For SiC (zinc blende), we search for the biaxial strain in the (001) plane that brings the density to 3.27 g/cm³, accepting any result within 0.01 g/cm³. All runs use PBE in CP2K. Runs are available at -2, -1, 0, +1 and +2 % and at no other settings.

Starting at 0 %, we get a result of 3.18 g/cm³. The value obtained so far is too low. Since stretching a crystal usually lowers its density, the next run uses −1 %, which gives 3.23 g/cm³. Drawing a straight line through the last two points puts the target near −1.8 %. We run the closest available setting, −2 %, and obtain 3.27 g/cm³. That is within the tolerance, and the search stops here, after three runs in total.

All runs discussed so far are collected in the following table, in the order they were carried out.

| strain (%) | density (g/cm³) |
|---|---|
| 0 | 3.18 |
| −1 | 3.23 |
| −2 | 3.27 |